Searching among crystals that contain cadmium for a given minimum direct gap

The question is which of 8 crystals that contain cadmium has a minimum direct gap of 1.4 eV to within 0.1 eV. The minimum direct gap is obtained candidate by candidate from r2SCAN calculations in GPAW 26.7.0. Earlier calculations provide the mean nearest-neighbour distance for each of the candidates, which we collect in the table below.

| candidate | mean nearest-neighbour distance (Å) |
|---|---|
| CdHgS2 (P3m1) | 2.5538 |
| MgCdW2O8 (P2) | 1.8842 |
| RbKCd2F6 (Fm-3m) | 2.3832 |
| BeCd2SeS2 (P3m1) | 2.3455 |
| Cd4Bi6ICl (C2) | 2.8193 |
| CaCd2P2 (P-3m1) | 2.6937 |
| CdMoSiO6 (P312) | 1.8620 |
| Cd2SeS (P6_3mc) | 2.5710 |

Since earlier results for crystals that contain cadmium show that a larger mean nearest-neighbour distance mostly comes with a smaller minimum direct gap, we choose the next candidate with this in mind.

We start with CdMoSiO6 and obtain a minimum direct gap of 2.5 eV. The value is too high. A larger mean nearest-neighbour distance should help, so we take BeCd2SeS2, whose mean nearest-neighbour distance is 2.3455 Å, and obtain 1.4 eV. The search is thus finished after two runs, since this crystal is the one we set out to find.